# Target mean nearest-neighbour distance in crystals that contain rhodium

The task is to find, among 11 crystals that contain rhodium, one with a mean nearest-neighbour distance of 2.82 Å, within 0.03 Å. Candidates are calculated one by one with MACE-MPA-0 in MACE 0.3.16.

Each candidate's mean atomic mass is already available. The table shows it:

| candidate | structure | mean atomic mass (u) |
|---|---|---|
| Ti4NiRh5 | P4/mmm | 76.5 |
| RhB | NiAs type | 56.9 |
| CoCuAgRh | P1 | 83.3 |
| TiAlRh | P3m1 | 59.3 |
| Sc3RhC4 | Immm | 35.7 |
| Al3NiRhRu | P4mm | 57.3 |
| PdRh | P4/mmm | 104.7 |
| Li4MgRh2Pb | R3m | 58.1 |
| MgMnRh4O8 | F-43m | 44.2 |
| Fe7RhRe4Si4 | P-43m | 84.4 |
| Hf2VRh | I4_1/amd | 127.7 |

Earlier results for crystals that contain rhodium show that a higher mean atomic mass mostly goes with a larger mean nearest-neighbour distance. This guides the choice among these candidates. For the first candidate, Li4MgRh2Pb, the mean nearest-neighbour distance is 2.72 Å. This is too low. The next candidate should have a higher mean atomic mass. TiAlRh, at 59.3 u, gives 2.60 Å. The result for TiAlRh moved away from the target, against the rule of thumb. So the mean atomic mass is not all that counts. The search continues. Since the result is too low, the next choice is Ti4NiRh5, with a higher mean atomic mass of 76.5 u. The calculation gives 2.62 Å. Since the result is too low, the next choice is Fe7RhRe4Si4, with a higher mean atomic mass of 84.4 u. The calculation gives 2.42 Å. Fe7RhRe4Si4 does not follow the rule of thumb. Its result lies further from the target. The mean atomic mass is clearly not the only factor, and the search goes on. Since the result is too low, the next choice is Hf2VRh, with a higher mean atomic mass of 127.7 u. The calculation gives 2.80 Å. Its result meets the target of 2.82 Å. This crystal is the answer.